The question is which share of In replaced by B gives InP (zinc blende) a longitudinal speed of sound of 4.90 km/s, within 0.20 km/s. It is answered by calculations with PBEsol, carried out in VASP. Calculations are available only at the following settings: 0, 25, 50, 75 and 100 %.

The search begins at 100 %, which gives 11.35 km/s. The first run was made at a setting at one end of the range, and its value was too high, so only settings on one side remain. The next run therefore uses 50 %, which gives 6.18 km/s. Continuing in the same direction, the next run is made at 25 %, and gives 5.40 km/s. Drawing a straight line through the last two results gives about 9 % for the target. The run is made at 0 %, the nearest available setting, and yields 4.81 km/s. This is within the tolerance, and the search ends after four runs.